For In6As5P (P3m1), the biaxial strain in the (0001) plane that gives an in-plane stress of -1.3 GPa, within 0.3 GPa, is sought here with PBEsol in the unnamed plane-wave code. Calculations can be carried out only at the following settings: -2.4, -1.2, +1.2 and +2.4 %.

A first run at -2.4 % yields -3.1 GPa. It is known that more stretching needs more tensile stress. With the current value too low, the search moves to -1.2 %, and the run returns -1.5 GPa. Here the result falls within the tolerance, which concludes the search.